Finding the strain along [0001] under uniaxial stress that gives AlH3 (R-3c) a wanted volume per atom

We look for the strain along [0001] under uniaxial stress that brings the volume per atom of AlH3 (R-3c) to 8.193 Å³, allowing a deviation of 0.007 Å³. The runs are r2SCAN calculations carried out in GPAW. Calculations are available only at -2, -1, 0, +1 and +2 %, so the answer has to be chosen from among these settings.

We begin at 0 % and obtain 8.228 Å³. We know that stretching a crystal usually gives it more volume. With the value so far too high, this tells us to continue with -2 %, and that run yields 8.162 Å³. A straight line through the last two runs reaches the target at about -1.1 %. The nearest available setting is -1 %, which gives 8.196 Å³. With this result inside the tolerance, the search is finished.

In order of execution, the runs just described are summarised below.

```
strain (%)  volume per atom (Å³)
0                          8.228
-2                         8.162
-1                         8.196
```